Which pressure gives MgF2 (rutile) a minimum direct gap of 7.104 eV? We accept results within 0.030 eV. The calculations use Quantum ESPRESSO 7.5 with PBEsol. The choice is limited to 0, 2.5, 5, 7.5 and 10 GPa. A run at a setting in between is not possible.

The first run, at 0 GPa, gives 6.937 eV. The first run already sat at an end of the range and came out too low. So the search can only move in one direction. We try 5 GPa next. It gives 7.246 eV.

Fit a straight line to the last two points. It predicts the target at about 2.7 GPa. So we try 2.5 GPa, which gives 7.097 eV. It is within the tolerance. So three runs were enough to reach the target.